The electronic permittivity of crystals of two elements: locating a match

The task: find, among 12 crystals of two elements, a crystal whose electronic permittivity equals 7.81 to within 0.10. PBE+D3(BJ)-ATM calculations in the unnamed code handle one candidate at a time. For each candidate, the table gives the band gap known from earlier calculations.

| candidate | structure | band gap (eV) |
|---|---|---|
| TiO2 | P4_2/mnm | 1.87 |
| AlN | wurtzite | 4.19 |
| GaN | P6_3/mmc | 1.34 |
| SiO2 | P3_121 | 5.82 |
| GaN | zinc blende | 1.65 |
| Y2O3 | P-3m1 | 4.20 |
| As2O3 | P-3m1 | 0.82 |
| AlN | P6_3/mmc | 3.42 |
| GaN | wurtzite | 1.83 |
| GeO2 | rutile | 1.38 |
| BN | wurtzite | 5.20 |
| La2O3 | P-3m1 | 3.85 |

Among crystals of two elements, a larger band gap mostly goes with a lower electronic permittivity, according to earlier results. This guides our choice of candidates. AlN (P6_3/mmc) comes first. Its electronic permittivity is 4.67. Too low, so we turn to a smaller band gap and pick As2O3 (0.82 eV). The result is 10.99. A straight line through the last two results places the target at a band gap of about 2.13 eV. Among the remaining candidates, TiO2 comes nearest, with 1.87 eV, and gives 7.84. That matches the target 7.81 within the tolerance, and the search stops at this crystal after three runs.